Which of 12 crystals of space group R32 has a maximum zone-centre phonon frequency without LO shift of 531.13 cm⁻¹, within 20.00 cm⁻¹? To answer this, PBEsol calculations in VASP were run for one candidate at a time.

Earlier calculations had already given the mean nearest-neighbour distance for every candidate. These values are shown in the table.

| candidate | mean nearest-neighbour distance (Å) |
|---|---|
| AlGaSe3 | 2.53 |
| YScO3 | 2.14 |
| Ag3SBr | 2.53 |
| CsBe2BO3F2 | 1.63 |
| KLiNb2O6 | 2.07 |
| LaYAl2S6 | 2.45 |
| AlGaO3 | 1.90 |
| Nb3W5 | 2.62 |
| YAlO3 | 2.01 |
| TaNb2C3 | 2.25 |
| AlGaS3 | 2.38 |
| KLiBi2O6 | 2.15 |

Among crystals of space group R32, a larger mean nearest-neighbour distance had mostly gone with a lower maximum zone-centre phonon frequency without LO shift in earlier results. The search used this as a guide, within crystals of space group R32 only.

The search began with CsBe2BO3F2, which gave 1282.41 cm⁻¹.

Since the value exceeded the target, AlGaS3 was chosen for its larger mean nearest-neighbour distance of 2.38 Å. Its result was 394.55 cm⁻¹.

Linear estimate of the mean nearest-neighbour distance at the target: about 2.26 Å. Nearest remaining candidate: TaNb2C3 (2.25 Å). Result: 525.51 cm⁻¹.

It matched 531.13 cm⁻¹ within the tolerance, which identified it as the crystal looked for. The search took three runs.